Among 11 crystals of space group Pmm2, I searched for one with a density of 5.4 g/cm³, within 0.4 g/cm³. The calculations used AM05 in VASP, one candidate per run. The candidates and their known mean atomic mass:

| candidate | mean atomic mass (u) |
|---|---|
| TaNbIrRu5 | 121 |
| Ge7Pb | 89 |
| AlGaAsN | 46 |
| SnGeSiC | 58 |
| AlGaSbN | 58 |
| BaPbPBr | 114 |
| FeCo2Pd3 | 82 |
| AlGaPN | 35 |
| TaNbPtRu5 | 122 |
| TaNbRhRu5 | 110 |
| CaPbPBr | 90 |

Earlier results for crystals of space group Pmm2 show that those with a higher mean atomic mass mostly have a higher density. I used that to choose among the candidates.

1. The search began with Ge7Pb. That gives 5.9 g/cm³.
2. Too high, so I picked FeCo2Pd3, whose mean atomic mass is lower at 82 u. Its result is 10.7 g/cm³.
3. The rule of thumb doesn't hold for FeCo2Pd3. Its result moved away from the target, so mean atomic mass is not the whole story. A lower mean atomic mass should bring the value down, so AlGaAsN is chosen, with 46 u. Its result is 4.8 g/cm³.
4. Too low, so I picked SnGeSiC, whose mean atomic mass is higher at 58 u. Its result is 5.3 g/cm³.

That settles it, after four runs in total.